**Search among films with (0001) faces that contain cobalt for a given surface energy**

Task: find, among 9 films with (0001) faces that contain cobalt, a crystal whose surface energy is 2.2 J/m² (tolerance 0.1 J/m²). Method: MACE-MPA-0, program: MACE, one candidate per run. Earlier calculations give the mean nearest-neighbour distance for each candidate, as listed below.

```json
[
  {"candidate": "Co(0001)", "crystal structure": "hcp", "film": "4.0 Å", "mean nearest-neighbour distance (Å)": 2.4453},
  {"candidate": "CoIr2(0001)", "crystal structure": "CdI2 type", "film": "12.7 Å", "mean nearest-neighbour distance (Å)": 2.5778},
  {"candidate": "AlCo2Si2(0001)", "crystal structure": "P-3m1", "film": "18.5 Å", "mean nearest-neighbour distance (Å)": 2.2882},
  {"candidate": "Co3W(0001)", "crystal structure": "P6_3/mmc", "film": "6.1 Å", "mean nearest-neighbour distance (Å)": 2.5026},
  {"candidate": "NbCo3(0001)", "crystal structure": "P6_3/mmc", "film": "8.3 Å", "mean nearest-neighbour distance (Å)": 2.4999},
  {"candidate": "Ta2Co9W(0001)", "crystal structure": "R-3m", "film": "6.1 Å", "mean nearest-neighbour distance (Å)": 2.5430},
  {"candidate": "Co3Mo(0001)", "crystal structure": "P6_3/mmc", "film": "6.0 Å", "mean nearest-neighbour distance (Å)": 2.4974},
  {"candidate": "CoNi3(0001)", "crystal structure": "P6_3/mmc", "film": "4.0 Å", "mean nearest-neighbour distance (Å)": 2.4097},
  {"candidate": "Co3Si(0001)", "crystal structure": "P6_3/mmc", "film": "3.9 Å", "mean nearest-neighbour distance (Å)": 2.4574}
]
```

The choice is guided by earlier results for films with (0001) faces that contain cobalt: in these, a larger mean nearest-neighbour distance mostly comes with a higher surface energy.

1. Co3W(0001) is calculated first and gives 2.6 J/m².
2. The last result is too high, so the next candidate has a smaller mean nearest-neighbour distance: CoNi3(0001), with 2.4097 Å. It gives 1.9 J/m².
3. A straight line through the last two results puts the target at a mean nearest-neighbour distance of about 2.4495 Å. Of the remaining candidates, Co(0001) comes nearest (2.4453 Å). It gives 2.2 J/m².

This crystal meets the target 2.2 J/m² within the tolerance, so it is the one sought. The search ends after three runs.